**Finding the biaxial strain in the (0001) plane at which NbWSe3S (P3m1) has the desired in-plane stress**

Runs with PBE+D3(BJ) in VASP were used to locate the biaxial strain in the (0001) plane at which the in-plane stress of NbWSe3S (P3m1) equals 1.135 GPa to within 0.200 GPa. Calculations can only be done at -1, -0.5, +0.5 and +1 %.

Starting at +1 %, the result is 2.103 GPa. So far the value is too high. The next setting follows from the fact that more stretching needs more tensile stress, which points to +0.5 %. Its result is 1.032 GPa.

The value is acceptably close to 1.135 GPa, so no further runs are needed. An interpolation between the runs puts the exact value of 1.135 GPa at roughly +0.548 %.